# Search among indium-doped crystals that contain germanium for a target change in volume per atom

Which of 14 indium-doped crystals that contain germanium has a change in volume per atom of 1.4 %, within 0.1 %? The change in volume per atom is calculated with PET-OMAD-S in UPET, one candidate at a time.

For the candidates, earlier calculations provide the distance to the site's neighbours listed here.

```
candidate    crystal structure                                                                defect  mean distance to neighbours (Å)
Si3GeC2                   Pmm2                                            In-doped, cell of 24 atoms                            2.288
GeTe                       R3m  In-doped, −1.5% biaxial strain in the (0001) plane, cell of 32 atoms                            3.010
Ge4SnC                    P3m1                                            In-doped, cell of 24 atoms                            2.578
SiGe                       R3m                                            In-doped, cell of 30 atoms                            2.544
SiGe3                   Pmn2_1                                            In-doped, cell of 32 atoms                            2.565
Co2Ni2Si7Ge               Fmm2                                            In-doped, cell of 24 atoms                            2.470
Si5Ge7                    P3m1                                            In-doped, cell of 36 atoms                            2.545
Si5Ge5SnC                   Pm                                            In-doped, cell of 24 atoms                            2.524
Li2CdGeSe4               I-42m                                            In-doped, cell of 40 atoms                            2.628
GeSn2C                   P-4m2                                            In-doped, cell of 32 atoms                            2.443
Ge7Sn                     P3m1                                            In-doped, cell of 32 atoms                            2.566
Si8GeC7                     Pm                                            In-doped, cell of 32 atoms                            2.187
Mg5Ge                      R32                                            In-doped, cell of 24 atoms                            3.123
Si3Ge7                     R3m                                            In-doped, cell of 30 atoms                            2.573
```

The choice is guided by earlier results for indium-doped crystals that contain germanium: those with a larger distance to the site's neighbours mostly have a smaller change in volume per atom. For the first candidate, In-doped Si8GeC7, the result is 2.9 %. Too high. Next comes In-doped GeSn2C, whose distance to the site's neighbours is larger at 2.443 Å, and it gives −0.3 %. A straight line through the last two results puts the target at a distance to the site's neighbours of about 2.307 Å. Of those left, In-doped Si3GeC2 comes nearest (2.288 Å), and it gives 2.4 %. Across three runs, the search did not find the wanted crystal. Going by the results and the guiding rule, its distance to the site's neighbours ought to be between 2.288 Å and 2.443 Å. None of the untried candidates is in that range. The closest result came from In-doped Si3GeC2, at 2.4 %.